**Finding the right biaxial strain in the (010) plane for a target mean nearest-neighbour distance of ZrTi3O8 (C222)**

The question here: at what biaxial strain in the (010) plane does the mean nearest-neighbour distance of ZrTi3O8 (C222) reach 1.9712 Å, within 0.0030 Å? We answer it with LDA+U calculations in SIESTA. Calculations can be done at -1.5, 0, +1.5 and +3 % and at no other settings.

Our first calculation is at -1.5 %, and it gives 1.9302 Å. The current value is too low. From physics, stretching a crystal usually moves its atoms apart, so the search moves on to 0 %. The result is 1.9499 Å. A straight line through the last two runs reaches the target at about +1.6 %. The nearest available setting is +1.5 %, and it gives 1.9700 Å. This is within the tolerance, and no further runs are needed.